## A crystal with a chosen minimum direct gap from among crystals of space group P3m1 that contain sulfur

Which of 12 crystals of space group P3m1 that contain sulfur has a minimum direct gap of 1.1 eV, within 0.1 eV? We calculate the minimum direct gap one candidate at a time with PBEsol in FLEUR. The crystal structures were relaxed beforehand with r2SCAN.

Each candidate's mean atomic mass is already available, as shown below.

| candidate | mean atomic mass (u) |
|---|---|
| Zn3HgS4 | 65.62 |
| Cd5HgS6 | 79.58 |
| MgCdSnS3 | 58.60 |
| LiScS2 | 29.00 |
| MgZn2CdS4 | 49.46 |
| ScAgS2 | 54.24 |
| Zn2CdSe2S | 72.20 |
| Mg4Se3S | 45.77 |
| CdPbSeS | 107.66 |
| Cd4SeS3 | 78.10 |
| LiSbS2 | 48.21 |
| Cd4Se3S | 89.83 |

Earlier results for crystals of space group P3m1 that contain sulfur show that those with a higher mean atomic mass mostly have a smaller minimum direct gap, which guides our choice among them.

Cd4Se3S comes first, and its minimum direct gap is 0.5 eV. Since the value falls short, we try Zn2CdSe2S, whose mean atomic mass is lower at 72.20 u. It gives 1.0 eV. With this result the crystal meets the target of 1.1 eV, and we stop after two runs.